We determine the strain along [11-20] under uniaxial stress at which Si5GeSn2 (P3m1) attains a uniaxial stress of −0.54 GPa to within 0.10 GPa, using PBE in GPAW 26.7.0. The accessible settings are restricted to -1, -0.5, +0.5 and +1 %.

We start at +1 % and obtain 1.00 GPa. −0.5 % is chosen next because the value is too high and more stretching needs more tensile stress. This run gives −0.57 GPa. The result is close enough to the target of −0.54 GPa, so no further runs are needed.